### A crystal with a chosen mean nearest-neighbour distance among crystals that contain rubidium

Here is how I searched the 11 crystals that contain rubidium for one with a mean nearest-neighbour distance of 3.6388 Å, to within 0.0600 Å. Each mean nearest-neighbour distance was calculated separately with PBEsol in VASP 6.6.1. Below is a table of the candidates with their mean atomic mass, known in advance.

```
candidate          structure  mean atomic mass (u)
Rb4ZnHgCl8                Pm                  63.7
RbCdSb                P4/nmm                 106.5
CsRbGeI6               F-43m                 116.9
CsRbPb2I6             P4/mmm                 139.4
Rb4AlGa3O8             P-4m2                  44.1
RbLiSe                P4/nmm                  57.1
RbI                rock salt                 106.2
RbMgH3      cubic perovskite                  22.6
Cs3Rb                  Fm-3m                 121.0
CsRbGe2Br6                Pm                  84.3
RbMnF3      cubic perovskite                  39.5
```

Among crystals that contain rubidium, a higher mean atomic mass has mostly gone with a larger mean nearest-neighbour distance in earlier results, which helped decide which candidate to try. I started with RbLiSe, whose mean nearest-neighbour distance came out at 2.8994 Å. Since the result was below the target, I moved to CsRbGe2Br6, with a higher mean atomic mass of 84.3 u, and got 2.7081 Å. The rule of thumb failed for CsRbGe2Br6, whose result lay further from the target, so the mean atomic mass alone does not settle it. The search continued from that point. Since the result was below the target, I moved to Cs3Rb, with a higher mean atomic mass of 121.0 u, and got 5.0963 Å. A linear estimate from the last two results gives a mean atomic mass of roughly 98.6 u, so I took RbI, the nearest of those left at 106.2 u, and got 3.6500 Å. This is therefore the crystal the search was meant to find, reached after four runs.